This search finds the pressure for which La2MnNiS6 (Fm-3m) reaches a density of 5.39 g/cm³, with a tolerance of 0.02 g/cm³. Runs use PET-OMat-S in UPET 0.3.1. Permitted settings for the runs are 0, 2.5, 5 and 7.5 GPa. Intermediate values are not available.

Run 1 is at 0 GPa: 4.99 g/cm³. The current value is too low, and pressure raises the density. The search therefore moves to 5 GPa. The result there is 5.25 g/cm³.

The last two runs, joined by a straight line, meet the target at roughly 7.7 GPa. The next run is at 7.5 GPa: 5.39 g/cm³. This is close enough to 5.39 g/cm³. The search is complete.